**Which biaxial strain in the (0001) plane gives SrCuSb (P6_3/mmc) the mean nearest-neighbour distance I wanted**

At what biaxial strain in the (0001) plane does SrCuSb (P6_3/mmc) reach a mean nearest-neighbour distance of 2.862 Å, within 0.003 Å? I worked it out with PBEsol calculations in Quantum ESPRESSO. Runs are only possible at 0, +1, +2 and +3 %, so I'll stick to those.

I started at +3 % and got 2.905 Å. The result so far is too high, and stretching a crystal usually moves its atoms apart. That points to +2 %, and the run there gave 2.884 Å. A linear estimate from the last two runs gives roughly +1.0 %, so the next run was at +1 %, the closest I can do, with 2.864 Å. Since this is within the tolerance, I ended the search here.

To sum up, here is each run in the sequence I carried them out:

```json
[
  {"strain (%)": 3, "mean nearest-neighbour distance (Å)": 2.905},
  {"strain (%)": 2, "mean nearest-neighbour distance (Å)": 2.884},
  {"strain (%)": 1, "mean nearest-neighbour distance (Å)": 2.864}
]
```